Calculations with PBE in CP2K locate the pressure that brings the volume per atom of YSc3InN5 (Imm2) to 12.09 Å³, within 0.06 Å³. The runs are restricted to 0, 5, 10 and 15 GPa.

Run one, at 0 GPa, gives 12.54 Å³. It is known that pressure lowers the volume per atom. As the value obtained so far is too high, 10 GPa is chosen next and yields 11.93 Å³.

The runs at 0 GPa and 10 GPa enclose the target, and 5 GPa, lying between them, gives 12.21 Å³. The target of 12.09 Å³ lies between the results for the adjacent settings 5 GPa and 10 GPa, neither of which is within the tolerance. The search therefore ends without a match. The nearest result, 12.21 Å³, belongs to 5 GPa, and linear interpolation places the target at about 7.1 GPa.